Which of 13 crystals of space group P6_3/mmc has a Debye temperature of 316.64 K, within 9.00 K? We calculate the Debye temperature one candidate at a time with MACE-MPA-0 in MACE. We list the known mean atomic mass for each candidate here.

| candidate | mean atomic mass (u) |
|---|---|
| MgHfSi | 77.0 |
| Zn4AlGaO7 | 36.2 |
| Zn2In2O5 | 48.9 |
| LaMoGe3 | 90.5 |
| BaAgBi | 151.4 |
| WAs2 | 111.2 |
| GaRu2 | 90.6 |
| LaZnPd2 | 104.3 |
| SrCuN | 55.1 |
| NbPt3 | 169.5 |
| Ti2InB | 55.3 |
| Cr2AlB | 35.4 |
| Ta2Ga | 143.9 |

We are guided by a trend from earlier results for crystals of space group P6_3/mmc: a higher mean atomic mass mostly comes with a lower Debye temperature.

1. We start with Zn4AlGaO7, which gives 455.88 K.
2. The value is above the target. The next candidate should have a higher mean atomic mass. LaMoGe3 has 90.5 u, and it gives 320.25 K.

This crystal fits the search, and no further candidates need to be checked.